For TiPtTe2Se2 (single layer), we want a mean nearest-neighbour distance of 2.5619 Å (within 0.0010 Å) and ask which strain along a shortest lattice vector under uniaxial stress gives it. Calculations with PBEsol in VASP 6.6.1 were used to find out. Only the settings 0, +1, +2 and +4 % were possible for the runs.

The first run, at 0 %, gives 2.5548 Å. Our current value is too low. From physics we expect that stretching a crystal usually moves its atoms apart. Following that, we chose +1 %, and it gave 2.5567 Å. From a straight line through the last two runs we expect the target at about +3.7 %. The nearest setting is +4 %, giving 2.5639 Å. Since the results at +1 % and +4 % are on either side of the target, the next run is at +2 %, in between. It gives 2.5588 Å. So the search ends without a match. The results for the neighbouring settings +2 % and +4 % bracket 2.5619 Å, but both are outside the tolerance. We report +4 %, which is closest with 2.5639 Å. A straight-line estimate between the two gives about +3.2 %.

All of the runs described so far are summarised in the table below, in the order in which they were made.

```
strain (%)  mean nearest-neighbour distance (Å)
0                                        2.5548
1                                        2.5567
4                                        2.5639
2                                        2.5588
```